## Screening of crystals that contain nitrogen for a target minimum direct gap

r2SCAN+rVV10 calculations in VASP 6.6.1 are used to identify, among 14 crystals that contain nitrogen, a crystal whose minimum direct gap equals 5.490 eV within 0.100 eV. One candidate is calculated at a time.

Below, the candidates are given with the volume per atom known from earlier calculations.

| candidate | volume per atom (Å³) |
|---|---|
| GaInN2 (P-62m) | 16.92 |
| AlB2N3 (Cmcm) | 9.35 |
| InBN2 (Cmm2) | 13.84 |
| Sc3InN4 (Cmmm) | 11.72 |
| Li3N (P6/mmm) | 10.88 |
| Sc3GaN4 (Cmmm) | 10.95 |
| H4CN2O (P-42_1m) | 8.53 |
| YScGaN3 (Imm2) | 11.91 |
| YAlIn2N4 (P2/m) | 12.12 |
| AlIn3N4 (P3m1) | 14.21 |
| Ge3N4 (P6_3/m) | 12.53 |
| B3PN2 (R32) | 12.50 |
| ScInN2 (P4/mmm) | 12.04 |
| LuYGaN3 (Imm2) | 12.51 |

Earlier results for crystals that contain nitrogen show that a larger volume per atom mostly goes with a smaller minimum direct gap, and this trend is used to guide the choice of candidates.

1. The search begins with Sc3GaN4, for which a minimum direct gap of 0.878 eV is calculated.
2. Since this result is too low, a crystal with a smaller volume per atom is selected next: H4CN2O, with 8.53 Å³, which gives 5.531 eV.

This result is within the tolerance, so this crystal was identified as the one sought.